I want to find the share of Sb replaced by Nb at which Sb3O7F (Cmmm) has a volume per atom of 12.4 Å³, within 0.1 Å³. For this, I run LDA calculations in SIESTA 5.4.2. The protocol allows runs at 0, 33.3, 66.7 and 100 % and at no other settings.

I start at 66.7 %. The result is 12.0 Å³.

The value is below the target, and one run does not show the direction. A second run at 33.3 % gives 12.2 Å³.

The value moved toward the target without reaching it, so I continue to 0 %. It gives 12.4 Å³.

That meets the target of 12.4 Å³ within the tolerance, and the search ends after three runs.